It is asked which of 11 point defects in crystals that contain cadmium has a maximum gap near the Fermi level of 0.56 eV, within 0.08 eV. The maximum gap near the Fermi level is calculated with WC in SIESTA 5.4.2 for one candidate at a time.

For each candidate, the distance to the site's neighbours has already been calculated. The values are given below.

| candidate | crystal structure | defect | mean distance to neighbours (Å) |
|---|---|---|---|
| ZnCdC2O6 | R-3 | 25% Ga | 1.783 |
| Cd5Te4S | R3m | I-doped, cell of 30 atoms | 3.031 |
| ZnCd2HgSe3S | Pm | As-doped, cell of 32 atoms | 2.519 |
| ZnCd4Se5 | I-4m2 | 4% P | 2.477 |
| SrCdF4 | R-3m | Sc-doped, cell of 24 atoms | 2.170 |
| Zn4CdS5 | I-4m2 | 25% Li | 2.444 |
| CdTe | wurtzite | 12.5% Al | 2.743 |
| Zn2CdS3 | P3m1 | Sb-doped, cell of 24 atoms | 2.704 |
| ZnCd4Se2S3 | R3m | 8.33% Al | 2.318 |
| Zn4Cd2SeS5 | P3m1 | Ag-doped, cell of 36 atoms | 2.545 |
| Li2ZnCdP2 | P-4m2 | 6.25% Pb | 2.737 |

Earlier results for point defects in crystals that contain cadmium show that those with a larger distance to the site's neighbours mostly have a smaller maximum gap near the Fermi level. This is used to guide the choice of candidates.

1. The search begins with Ag-doped Zn4Cd2SeS5, and its maximum gap near the Fermi level is found to be 0.72 eV.
2. The value is too high. The next candidate is therefore Sb-doped Zn2CdS3, whose distance to the site's neighbours is larger, at 2.704 Å, and for which 1.26 eV is obtained.
3. Against the expectation from the rule of thumb, the value for Sb-doped Zn2CdS3 lies further from the target. It follows that the distance to the site's neighbours is not all that matters, and further candidates are examined. To lower the result, a crystal with a larger distance to the site's neighbours is required, and I-doped Cd5Te4S, with 3.031 Å, is selected. It gives 0.30 eV.
4. To raise the result, a crystal with a smaller distance to the site's neighbours is required, and CdTe with 12.5% Al, with 2.743 Å, is selected. It gives 0.58 eV.

With this, the crystal that was sought has been found.